**The transverse strain of Si4Ge (R3m) as a function of strain along [0001] under uniaxial stress, with a search for a target value**

I look for the strain along [0001] under uniaxial stress at which the transverse strain of Si4Ge (R3m) comes to −0.365 %, within 0.040 %, using Tersoff in LAMMPS 22 Jul 2025. I can give results for -2, -1, +1 and +2 % only, since these are the settings at which runs are possible.

Starting at +1 %, I get −0.198 %. The last result was too high. Since a crystal that is stretched in one direction usually shrinks across it, the target lies toward +2 %, and that run gave −0.390 %. It meets the target of −0.365 % within the tolerance, so I made no further runs.